### Search for a target change in volume per atom among hafnium-doped crystals

We sought the crystal among 14 hafnium-doped crystals whose change in volume per atom is -2.504 %, within 0.090 %. The change in volume per atom was calculated for one candidate at a time with PBEsol in VASP.

Earlier calculations provide the distance to the site's neighbours for every candidate. These values are given in the following table.

```json
[
  {"candidate": "TiVAl2O6", "crystal structure": "R-3", "defect": "Hf-doped, cell of 40 atoms", "mean distance to neighbours (Å)": 2.061},
  {"candidate": "Si5GeN8", "crystal structure": "I-4", "defect": "Hf-doped, cell of 28 atoms", "mean distance to neighbours (Å)": 2.014},
  {"candidate": "ZrCdP2", "crystal structure": "P3m1", "defect": "Hf-doped, cell of 36 atoms", "mean distance to neighbours (Å)": 2.614},
  {"candidate": "ZrCu5", "crystal structure": "F-43m", "defect": "Hf-doped, cell of 24 atoms", "mean distance to neighbours (Å)": 2.836},
  {"candidate": "WMo2", "crystal structure": "I4/mmm", "defect": "Hf-doped, cell of 27 atoms", "mean distance to neighbours (Å)": 2.766},
  {"candidate": "TaNb2N3", "crystal structure": "Amm2", "defect": "Hf-doped, cell of 30 atoms", "mean distance to neighbours (Å)": 2.240},
  {"candidate": "NbPO5", "crystal structure": "P4/nmm", "defect": "Hf-doped, cell of 28 atoms", "mean distance to neighbours (Å)": 2.021},
  {"candidate": "ZrTi2Pb3O9", "crystal structure": "Pm", "defect": "Hf-doped, cell of 30 atoms", "mean distance to neighbours (Å)": 2.042},
  {"candidate": "CaMg2", "crystal structure": "P6_3/mmc", "defect": "Hf-doped, cell of 36 atoms", "mean distance to neighbours (Å)": 3.528},
  {"candidate": "YSc2N3", "crystal structure": "P-3m1", "defect": "Hf-doped, cell of 24 atoms", "mean distance to neighbours (Å)": 2.232},
  {"candidate": "Zr2CS", "crystal structure": "P6_3/mmc", "defect": "Hf-doped, cell of 32 atoms", "mean distance to neighbours (Å)": 2.277},
  {"candidate": "Zr3Ge3N8", "crystal structure": "R3", "defect": "Hf-doped, cell of 28 atoms", "mean distance to neighbours (Å)": 2.096},
  {"candidate": "TiNbSi4", "crystal structure": "Amm2", "defect": "Hf-doped, cell of 30 atoms", "mean distance to neighbours (Å)": 2.697},
  {"candidate": "CaTaFe4", "crystal structure": "F-43m", "defect": "Hf-doped, cell of 24 atoms", "mean distance to neighbours (Å)": 2.912}
]
```

For hafnium-doped crystals, earlier results indicate that the change in volume per atom is mostly smaller where the distance to the site's neighbours is larger. The choice of candidates follows this trend.

1. We started with Hf-doped Zr2CS, which gave -0.237 %.
2. The last result exceeded the target. We therefore moved to a larger distance to the site's neighbours and calculated Hf-doped CaTaFe4 (2.912 Å), obtaining 0.690 %.
3. The result for Hf-doped CaTaFe4 moved away from the target, against the rule of thumb. So the distance to the site's neighbours is not all that counts. With the result above the target, we turned to Hf-doped CaMg2, whose distance to the site's neighbours of 3.528 Å is larger. It yielded -2.496 %.

It is therefore the crystal that was looked for. The search required three runs.